This search aims to identify, among 16 crystals of three elements, one whose volume per atom equals 16.94 Å³ within 0.80 Å³. The volume per atom of each candidate is computed individually with PBEsol in VASP. The following table lists the candidates with their previously known mean atomic mass.

```json
[
  {"candidate": "NaYSe2 (R-3m)", "mean atomic mass (u)": 67},
  {"candidate": "Hf4CoP (P4/mcc)", "mean atomic mass (u)": 134},
  {"candidate": "In2CoCu (P4/mmm)", "mean atomic mass (u)": 88},
  {"candidate": "TaNb4N5 (R-3m)", "mean atomic mass (u)": 62},
  {"candidate": "VMo2S4 (C2/m)", "mean atomic mass (u)": 53},
  {"candidate": "WTeS6 (P4/mmm)", "mean atomic mass (u)": 63},
  {"candidate": "AlB2As3 (P3m1)", "mean atomic mass (u)": 46},
  {"candidate": "TiAl2Cu (Pmn2_1)", "mean atomic mass (u)": 41},
  {"candidate": "Li2FeO3 (Cmc2_1)", "mean atomic mass (u)": 20},
  {"candidate": "SnPb2Se3 (I4/mmm)", "mean atomic mass (u)": 128},
  {"candidate": "Mn4Se3S (P-43m)", "mean atomic mass (u)": 61},
  {"candidate": "Ba3TeO2 (I4/mmm)", "mean atomic mass (u)": 95},
  {"candidate": "Ge2Sn5C3 (R3m)", "mean atomic mass (u)": 77},
  {"candidate": "Ga2InBi3 (P3m1)", "mean atomic mass (u)": 147},
  {"candidate": "BeGeAs2 (I-42d)", "mean atomic mass (u)": 58},
  {"candidate": "ZrSiO4 (F-43m)", "mean atomic mass (u)": 31}
]
```

Earlier results show a trend for crystals of three elements: those with a higher mean atomic mass mostly have a larger volume per atom. Candidates are chosen with this in mind. Beginning with BeGeAs2, the calculation yields a volume per atom of 19.64 Å³. As the value is too high, a candidate with a lower mean atomic mass is selected, namely AlB2As3, with 46 u. Its result is 16.41 Å³. The crystal thus meets the target of 16.94 Å³, and the search concludes.